Search of crystals of space group R-3m that contain antimony for a target volume per atom

The search covers 14 crystals of space group R-3m that contain antimony. Target: a volume per atom of 24.73 Å³, tolerance 0.80 Å³. Each candidate is calculated separately with PBE in VASP.

The candidates and their known mean atomic mass values are as follows.

```
candidate  mean atomic mass (u)
InSb2                     119.4
AlIn2Sb3                  103.7
GaBi2Sb3S                 126.4
InSb3                     120.0
BiSb4                     139.2
SbTe2O3                    70.8
Mg2Sb                      56.8
Li3Pt3Sb2                 106.2
ScSb2N3                    55.1
Sc2SbP3                    50.8
SbBr2                      93.9
SbS2                       62.0
In2SbSe3                   98.1
Ga2Sb3                    100.9
```

For crystals of space group R-3m that contain antimony, earlier results show that those with a higher mean atomic mass mostly have a larger volume per atom. The next candidate is chosen on this basis.

The first candidate is InSb3, with a volume per atom of 27.83 Å³. The result is above the target, so the next candidate has a lower mean atomic mass: AlIn2Sb3, at 103.7 u. It gives 28.05 Å³. Contrary to expectation, the result for AlIn2Sb3 moved away from the target. This shows that the mean atomic mass does not account for everything. The search continues from here. Since the value exceeds the target, SbBr2 is chosen next for its lower mean atomic mass of 93.9 u. Result: 37.31 Å³. The result for SbBr2 moved away from the target, contrary to the rule of thumb. The mean atomic mass is therefore not the only factor. The search continues. Since the value exceeds the target, Sc2SbP3 is chosen next for its lower mean atomic mass of 50.8 u. Result: 20.27 Å³. By a linear estimate from the last two results, the target lies at a mean atomic mass near 62.1 u. SbS2, at 62.0 u, is the closest remaining candidate and gives 25.16 Å³. This crystal meets the target of 24.73 Å³ within tolerance. The search ends after five runs.